At which biaxial strain in its plane does the mean nearest-neighbour distance of GaInSeS (single layer) come to 2.489 Å, within 0.001 Å? Calculations with PBEsol in Quantum ESPRESSO answer this. At present, the runs are limited to -1, -0.5, 0, +0.5 and +1 %.

At 0 %, the starting run gives 2.494 Å. The value so far is too high. Since stretching a crystal usually moves its atoms apart, the next run uses -1 %, which gives 2.485 Å.

By a linear estimate from the last two runs, the target lies at about -0.56 %. Running at -0.5 %, the nearest available setting, gives 2.489 Å. With the target of 2.489 Å met within the tolerance, the search ends.